The bulk modulus across crystals that contain zinc: locating a target value

We search 15 crystals that contain zinc for one with a bulk modulus of 81.21 GPa within 5.00 GPa, calculating bulk modulus with PBEsol in the unnamed code for one candidate at a time. Earlier calculations give the formation energy of each candidate:

| candidate | formation energy (eV/atom) |
|---|---|
| MgZnCd2Te3Se (P1) | −0.55 |
| MgZnCd2TeSe3 (P1) | −0.68 |
| ZnCd5SeS5 (P31m) | −0.65 |
| BaZn2Ni (R3m) | −0.18 |
| La2ZnSiO6 (R-3) | −2.95 |
| ZnCdHgS3 (Imm2) | −0.54 |
| Zn5Hg2Te6S (R3m) | −0.33 |
| ZnTe2O5 (Pbcn) | −1.16 |
| MgZnBi4O12 (Pm) | −1.03 |
| Zn5Te2Se3 (R3m) | −0.54 |
| Zn2CdHgS4 (Pm) | −0.59 |
| Mg5ZnO6 (P4/mmm) | −2.54 |
| ZnAg2SnS4 (I-4) | −0.41 |
| Zn2Cd4SeS5 (P3m1) | −0.66 |
| Mg3Zn2O5 (C2/m) | −2.21 |

Candidates are ordered using a trend found earlier for crystals that contain zinc, in which a higher formation energy mostly goes with a lower bulk modulus.

For Mg5ZnO6, the first candidate, the calculated bulk modulus is 162.16 GPa. Since the result is too high, the next candidate has a higher formation energy. MgZnBi4O12, with −1.03 eV/atom, gives 91.32 GPa. Linear estimate: formation energy of about −0.81 eV/atom. Among the remaining candidates, MgZnCd2TeSe3 (−0.68 eV/atom) is nearest and yields 50.09 GPa. Over three runs, the search yields no match. A formation energy between −1.03 eV/atom and −0.68 eV/atom is indicated for the sought crystal by the data obtained and by the search rule. Among the untried candidates, none lies within these bounds. MgZnBi4O12 gives the closest result, 91.32 GPa.